## Searching crystals of four elements for a given formation energy

Here's a search through 9 crystals of four elements for a formation energy of −1.8595 eV/atom (tolerance 0.0700 eV/atom). Each formation energy is a PBEsol calculation in GPAW, done one candidate at a time.

Earlier calculations give the following mean nearest-neighbour distance for the candidates:

| candidate | structure | mean nearest-neighbour distance (Å) |
|---|---|---|
| CdSnSbCl | Amm2 | 2.9533 |
| Y2Cu3BiO6 | C2/m | 1.9385 |
| Al2Ga2Sb3As | P3m1 | 2.5790 |
| Cu3AsSe2S2 | P-42m | 2.3028 |
| Al3CoNiIr | P4mm | 2.4947 |
| AlGa3Sb2As2 | Amm2 | 2.5289 |
| CoNiAsP | Pmm2 | 2.3184 |
| SrBiNO2 | I4/mcm | 2.2324 |
| HfCd2GeO6 | R3 | 1.9828 |

Looking at earlier results for crystals of four elements, those with a larger mean nearest-neighbour distance tend to have a higher formation energy. I used that to pick candidates. The first calculation is for CoNiAsP. It gives −0.4111 eV/atom. That's too high, so next is a crystal with a smaller mean nearest-neighbour distance: Y2Cu3BiO6, at 1.9385 Å. It gives −1.8929 eV/atom. It's within the tolerance, so this is the one. Total: two runs.